Here I looked for the pressure that gives Zn2TeSe (P3m1) a density of 5.520 g/cm³, allowing a deviation of 0.030 g/cm³. All runs used PW91 in SIESTA. Keep in mind that we can only run the calculations at 0, 2, 4, 6 and 8 GPa, so the answer has to be one of those settings.

At 0 GPa, the starting point, the result is 5.329 g/cm³. The current result is too low, and pressure raises the density. Putting those two together, the next setting to try was 2 GPa. It gave 5.509 g/cm³. The run at 2 GPa gives 5.509 g/cm³, which is within the tolerance. That makes two runs altogether.